Of 8 molybdenum vacancies in crystals that contain sulfur, we looked for one with a defect formation energy of 4.991 eV to within 0.040 eV, calculating the defect formation energy with SevenNet-l3i5+D3(BJ) in SevenNet for one candidate at a time. Earlier calculations had given the maximum shift of a host atom for every candidate, as listed below.

| candidate | crystal structure | defect | max. shift of a host atom (Å) |
|---|---|---|---|
| W2Mo2Se7S | P3m1 | Mo vacancy (next to 3 S and 3 Se), cell of 35 atoms | 0.10 |
| WMoTeS3 | P3m1 | Mo vacancy, cell of 23 atoms | 0.06 |
| Mo2TeSeS2 | P3m1 | Mo vacancy (next to 3 S and 3 Se), cell of 23 atoms | 0.10 |
| Mo4Se7S | P3m1 | Mo vacancy (site 1 of 4), cell of 35 atoms | 0.09 |
| Mo2SeS3 | P3m1 | Mo vacancy (next to 6 S), cell of 23 atoms | 0.05 |
| WMoSe2S2 | Pm | Mo vacancy (next to 2 S and 4 Se), cell of 23 atoms | 0.10 |
| WMo3S8 | Pmm2 | Mo vacancy (site 1 of 3), cell of 23 atoms | 0.06 |
| Mo2Se3S | P3m1 | Mo vacancy (next to 3 S and 3 Se), cell of 23 atoms | 0.09 |

Among molybdenum vacancies in crystals that contain sulfur, earlier results had shown that the defect formation energy was mostly lower where the maximum shift of a host atom was larger. We used this to pick candidates.

For the first candidate, the Mo vacancy in WMoTeS3, the defect formation energy came out as 4.949 eV.

The result was below the target, so the Mo vacancy in Mo2SeS3 came next, at a smaller maximum shift of a host atom of 0.05 Å. It gave 5.017 eV.

This was the crystal being looked for, and the search ended there.